### Finding the share of P replaced by As that sets the maximum zone-centre vibration frequency of MgGeP2 (I-42d)

Which share of P replaced by As brings the maximum zone-centre vibration frequency of MgGeP2 (I-42d) to 383.04 cm⁻¹ within 2.00 cm⁻¹? Runs with r2SCAN in the unnamed code answer this. Calculations exist for 0, 25, 50, 75 and 100 % and for no other settings.

Starting at 0 % yields 388.99 cm⁻¹. The first run used an end setting and gave a value that was too high. Only settings on one side remain. The next is 25 %, which gives 382.81 cm⁻¹. That matches 383.04 cm⁻¹ within the tolerance, and the search is done. Exactly 383.04 cm⁻¹ would need about 24.1 %, by interpolation between runs.